Let us find the biaxial strain in the (001) plane at which ZnS (zinc blende) reaches an in-plane stress of 1.106 GPa, to within 0.200 GPa. We try settings one at a time, calculating each with VASP at the TPSS level. For this exercise, a calculation can be done at -3, -1.5, +1.5 and +3 %, but not in between or beyond these values.

At −3 %, the first calculation gives −2.799 GPa. The current value is too low, and more stretching needs more tensile stress. Both together point to −1.5 % as the next setting. Running it gives −1.341 GPa.

Drawing a straight line through the last two points, we expect the target near +1.0 %. We run the closest setting, +1.5 %, and get 1.208 GPa. This is within the tolerance, so the search ends here.